The task is to find the biaxial strain in the (001) plane that gives Sr2ZrTiO6 (P4/mcc) a volume per atom of 13.30 Å³. The result may differ from the target by 0.03 Å³. Each run uses PET-OMAD-S in UPET 0.3.1. Runs can be carried out at 0, +1, +2 and +3 % and at no other settings.

A first calculation at +2 % yields 13.10 Å³. The current value is too low. From physics, stretching a crystal usually gives it more volume. The search therefore moves to +3 %. This run gives 13.29 Å³. This value, 13.29 Å³ at +3 %, lies within the tolerance. The search ends here after two runs.